The target is a density of 5.49 g/cm³ for CuPN2 (I-42d), within 0.01 g/cm³. The setting to vary is the biaxial strain in the (110) plane. Each run uses r2SCAN+D3(BJ) in the unnamed code. The search is limited to the settings -2.4, -1.6, -0.8 and 0 %.

The first run is at −2.4 %. It gives 5.54 g/cm³. The value so far is too high. We know that stretching a crystal usually lowers its density. The next setting is therefore −0.8 %. It gives 5.44 g/cm³. The linear estimate from the last two runs is about −1.60 %. We run the nearest setting, −1.6 %. The result is 5.49 g/cm³. The target of 5.49 g/cm³ is met within the tolerance. The search stops here.